Sought: the biaxial strain in the (0001) plane that gives Al2In3Sb3As2 (R3m) a volume per atom of 29.23 Å³ ± 0.06 Å³. Method: r2SCAN. Program: VASP 6.6.1. Calculations are available only at -3, -2, -1 and 0 %.

At 0 %, the calculation yields 30.08 Å³. It is known that stretching a crystal usually gives it more volume. As the value so far is too high, the search continued with -2 %. The result was 29.21 Å³. This meets the target within the tolerance. No further runs were made.